At which biaxial strain in the (10-10) plane does the volume per atom of GaInSb2 (P3m1) come to 30.3 Å³, within 0.1 Å³? Calculations with LDA in CP2K answer this. Runs can only be set up at the following settings: -3, -2, -1 and 0 %.

The first run, at 0 %, gives 30.8 Å³. So far the result is too high, and it is known that stretching a crystal usually gives it more volume. The search therefore continues with -1 % and obtains 30.3 Å³. This result lies within the tolerance, and the search ends here.